Calculations with PBE in the unnamed plane-wave code were run on 13 crystals of two elements, one at a time, to find one whose volume per atom reached 14.9 Å³ within 0.5 Å³. Candidates, with their mean atomic mass already known:

| candidate | structure | mean atomic mass (u) |
|---|---|---|
| TaAs3 | Pmmn | 101.43 |
| LiP2 | P6_422 | 22.96 |
| Ge3P5 | R3m | 46.59 |
| KF | Cmcm | 29.05 |
| Hf3Br | P4/mmm | 153.84 |
| BP2 | P4mm | 24.25 |
| BeTe2 | Ibam | 88.07 |
| MnO | Amm2 | 35.47 |
| Si3P | Cu3Au type | 28.81 |
| Sn3C2 | P6/mmm | 76.03 |
| B6Se | R-3m | 20.55 |
| InB3 | P6_3/mmc | 36.81 |
| CaC | P4/mmm | 26.04 |

The next candidate was chosen using earlier results for crystals of two elements, in which a higher mean atomic mass mostly came with a larger volume per atom.

1. The first crystal calculated was Sn3C2, with a result of 20.8 Å³.
2. To bring the value down toward the target, a lower mean atomic mass was tried: Si3P, at 28.81 u, which gave 14.7 Å³.

The value fell within the tolerance, so the search ended with this crystal.